Which of 10 crystals of space group P6/mmm reaches an elastic constant C33 of 593.50 GPa, within 20.00 GPa? Each candidate is calculated in turn with PBE in SIESTA 5.4.2.

The following table gives, for each candidate, the mean nearest-neighbour distance obtained in earlier calculations.

```
candidate,mean nearest-neighbour distance (Å)
CaPd5,2.7546
WO3,1.9157
Ta,2.7304
Nb,2.6869
CaCu5,2.5770
LaAl3Ag2,2.8305
Li2La,3.1455
BaLi5,3.1529
LaZn3Si2,2.7014
Ti,2.7097
```

Among crystals of space group P6/mmm, a larger mean nearest-neighbour distance has mostly come with a lower elastic constant C33 in earlier results, which guides the selection.

The first candidate is BaLi5, with an elastic constant C33 of 17.37 GPa. Since the result is too low, WO3 is taken next, with its smaller mean nearest-neighbour distance of 1.9157 Å. It gives 586.36 GPa. At 586.36 GPa, WO3 meets the target, after two runs in all.